To locate the strain along [0001] under uniaxial stress that brings the volume per atom of TiNbAlC (P-6m2) to 14.158 Å³ (tolerance 0.010 Å³), we carried out a series of PBEsol calculations with the unnamed code. Calculations are available only at the following settings: 0, +1, +2 and +3 %.

The search started at 0 % with a result of 13.911 Å³. It is known that stretching a crystal usually gives it more volume. As the value so far was too low, the search moved to +1 %, where the result was 13.990 Å³. A straight line through the last two runs reaches the target at about +3.1 %. The nearest available setting, +3 %, gives 14.158 Å³. This agrees with the target of 14.158 Å³ within the tolerance, and the search ends after three runs.